The aim here is to find the share of Zr replaced by Hf at which the density of ZrS2 (Pca2_1) equals 6.30 g/cm³ to within 0.10 g/cm³. The calculations use PBEsol as implemented in the unnamed plane-wave code. Calculations are available only at 0, 25, 50, 75 and 100 %.

Beginning at 50 %, the calculation returns 5.71 g/cm³. A value below the target after one run leaves the direction open, so the next run is placed at 75 %. The result is 6.36 g/cm³. The value falls within the tolerance, which ends the search after two runs. An interpolation between the calculated points puts exactly 6.30 g/cm³ at about 72.7 %.